### Search over pressure for a chosen lattice parameter a of NbPb2BiO6 (P4/mmm)

Search over pressure for NbPb2BiO6 (P4/mmm): the lattice parameter a should come to 4.1733 Å within 0.0030 Å. Calculations: PBEsol, the unnamed code. The available settings are 0, 2, 4 and 6 GPa, and no runs can be made at other values.

Initial setting 0 GPa gives 4.2176 Å. The value so far is too high. Since pressure usually shortens the lattice parameters, the next setting is 2 GPa, which gives 4.1955 Å.

On a straight line through the last two runs, the target falls at about 4.0 GPa. The run at 4 GPa, closest to that, gives 4.1753 Å. That lies close enough to the target of 4.1733 Å, and the search stops here after three runs.